### Selection of a crystal with a given band gap from crystals of space group Cm

Objective: identify which of 12 crystals of space group Cm has a band gap of 2.407 eV, within 0.090 eV. The band gap is calculated for one candidate at a time with PW91 in SIESTA. Prior to these calculations, all structures were relaxed with PBEsol.

The mean atomic mass of each candidate is already known and is listed below.

```
candidate     mean atomic mass (u)
Sc2Al3Ga2N7                   29.2
Ge3Sn2Te3Se2                  99.6
Si7Sn                         39.4
ZrGe3O8                       36.4
HfTi2Nb3C3N3                  52.6
Si3GeC4                       25.6
BaSrTi2O6                     41.7
Ga2In2As3P                    78.1
Si3SnC4                       31.4
WMoSi3Ge                      72.8
In2SiGeO7                     40.2
Si3PbC4                       42.4
```

Selection rule, valid for crystals of space group Cm: a higher mean atomic mass mostly indicates a smaller band gap, according to earlier results. The first candidate is Sc2Al3Ga2N7. Its band gap is 2.064 eV. Below target. Selecting a lower mean atomic mass: Si3GeC4, mean atomic mass 25.6 u, result 2.340 eV. This is the crystal that was looked for. No further candidates are examined.